Using PBEsol in the unnamed code, we search for the biaxial strain in the (001) plane that brings the volume per atom of Rb2PtCl6 (Fm-3m) to 27.008 Å³, accepting any result within 0.030 Å³. The available settings are -0.5, 0, +0.5 and +1 %, and any answer must come from this list.

A first run at 0 % yields 26.940 Å³. Our current value was too low. Physics helps here: stretching a crystal usually gives it more volume. That fixes the side of the next setting, +1 %, and the run there gave 27.243 Å³. We now know the target falls between 0 % and +1 %. The run at +0.5 %, inside that range, gives 27.097 Å³. We stopped here with no setting inside the tolerance. The results for 0 % and +0.5 %, two neighbouring settings, lie on either side of 27.008 Å³. The closest is 0 % with 26.940 Å³, and a straight line between the two points reaches the target near +0.22 %.